Which strain along [001] under uniaxial stress gives Mg3ZnO4 (P4/mmm) the minimum direct gap we want?

At which strain along [001] under uniaxial stress does the minimum direct gap of Mg3ZnO4 (P4/mmm) reach 3.556 eV, within 0.010 eV? I answer this with vdW-DF-cx calculations in SIESTA. Runs are available at -3.6, -2.4, -1.2 and 0 % and at no other setting.

I start at -3.6 % and get 3.634 eV. Because the first setting was already the last one available in its direction, a value that is too high leaves me with one side to search. I pick -2.4 % and obtain 3.557 eV. The result lies within the tolerance, so I am done after two runs.